Matching a wanted effective hole mass within crystals of space group R-3

Which of 9 crystals of space group R-3 has an effective hole mass of 2.628 mₑ, within 0.030 mₑ? The effective hole mass is calculated for one candidate at a time with PBE in the unnamed plane-wave code. For each candidate, the minimum direct gap is already known from previous calculations and is listed below.

| candidate | minimum direct gap (eV) |
|---|---|
| TaAg2AsO6 | 1.41 |
| Li2NbBiO6 | 1.56 |
| Sc4Ti3O12 | 2.68 |
| SrSnB2O6 | 4.11 |
| Cd4SiGeSn2O12 | 0.89 |
| MgSnO3 | 2.79 |
| Li2NbVO6 | 1.37 |
| Li2NbSbO6 | 3.15 |
| Na2TaAsO6 | 2.50 |

Among crystals of space group R-3, a larger minimum direct gap has mostly gone with a larger effective hole mass in earlier results. This trend guides the choice of candidates.

The search begins with MgSnO3, which gives 1.943 mₑ. To bring the value up, the next candidate should have a larger minimum direct gap. The choice is SrSnB2O6, at 4.11 eV, which gives 2.789 mₑ. To bring the value down, the next candidate should have a smaller minimum direct gap. The choice is Li2NbSbO6, at 3.15 eV, which gives 2.255 mₑ. With the results at hand and the rule that steered the search, a suitable crystal would have a minimum direct gap somewhere between 3.15 eV and 4.11 eV. Among the candidates not yet tried, none lies in that range, and the search is closed after three runs. For reference, the closest value found was 2.789 mₑ, obtained for SrSnB2O6.